Calculations with PBEsol in FLEUR MaX-R8.1 were used to find, among 17 crystals of space group P3m1 that contain phosphorus, one whose minimum direct gap is 1.20 eV, within 0.07 eV. One candidate was calculated at a time. Before these calculations, the structures were relaxed with PBE. The candidates are listed below together with their mean atomic mass, known from before.

```
candidate  mean atomic mass (u)
AlGa5P6                   46.79
GaAlP2                    39.66
Na3Li3P2                  18.97
K2Pb2SbP                 107.55
Ga4As3P                   66.83
Al3SbAsP                  51.43
Al2InP3                   43.62
Mg2CdAsP                  53.38
Al2AsP                    39.96
AlInAsP                   61.92
K2Sn2SbP                  78.06
Al2GaAs2P                 50.75
AlIn2P3                   58.26
Al4As3P                   45.46
AlInP2                    50.94
Al3As2P                   43.63
Al3AsP2                   36.30
```

The candidates were chosen with the help of earlier results for crystals of space group P3m1 that contain phosphorus, in which a higher mean atomic mass mostly goes together with a smaller minimum direct gap.

First, GaAlP2 was calculated, with a result of 1.45 eV. The result exceeded the target, and AlGa5P6, whose mean atomic mass was 46.79 u, was chosen for its higher mean atomic mass. It gave 1.28 eV. A linear estimate from the last two results places the target at a mean atomic mass of about 50.15 u. The nearest remaining candidate is Al2GaAs2P, at 50.75 u, which gave 1.19 eV. This crystal is therefore the one that was looked for, and the search was ended there.